The target is an ionisation energy of 4.00 eV, within 0.20 eV. There are 8 films with (110) faces to choose from. Candidates are calculated one by one, using RPBE in SIESTA. For each candidate, the mean nearest-neighbour distance has already been calculated. The values are collected below.

```
candidate	crystal structure	film	mean nearest-neighbour distance (Å)
LuN(110)	rock salt	10.1 Å	2.2569
BSb(110)	zinc blende	3.7 Å	2.2316
KNaAu2(110)	P4/mmm	5.3 Å	3.1463
TiO2(110)	rutile	13.1 Å	1.8821
Sn4PbTe5(110)	I4/mmm	6.4 Å	3.0187
ZrSiO4(110)	I4_1/amd	7.0 Å	1.7478
AlN(110)	zinc blende	6.2 Å	1.8450
SiGeO4(110)	I4_1md	8.6 Å	1.7946
```

Earlier results for films with (110) faces show a trend. Those with a larger mean nearest-neighbour distance mostly have a lower ionisation energy. This guides the choice. The first candidate is TiO2(110). Its ionisation energy comes out at 7.04 eV. The result is above the target. A crystal with a larger mean nearest-neighbour distance is needed. Sn4PbTe5(110) has a mean nearest-neighbour distance of 3.0187 Å, and it gives 4.13 eV. This crystal meets the target of 4.00 eV. The search is complete.